The task: find the biaxial strain in the (001) plane at which SnCO4 (Cc) has a minimum direct gap of 2.55 eV, to within 0.01 eV. Each run is a PBEsol calculation in GPAW. Keep in mind that runs can be done at -2, -1, 0, +1 and +2 % and nowhere in between.

The search begins at 0 %, which gives 2.59 eV. This is above the target, but one point does not give a direction. A second run at -1 % gives 2.63 eV. A linear estimate from the last two runs points to about +1.0 %, so we run at +1 %, the closest setting, and get 2.55 eV. That is close enough to 2.55 eV, so we stop.